At which biaxial strain in the (001) plane does the mean nearest-neighbour distance of LuScSi2O7 (C2) come to 1.729 Å, within 0.001 Å? This is answered with MACE-MPA-0 in MACE 0.3.16. The calculations cover only the settings -3, -1.5, 0, +1.5 and +3 %.

The first run, at 0 %, gives 1.735 Å.

The result so far is too high. Since stretching a crystal usually moves its atoms apart, the next setting is −1.5 %. It gives 1.729 Å. This is within the tolerance. The search ends here.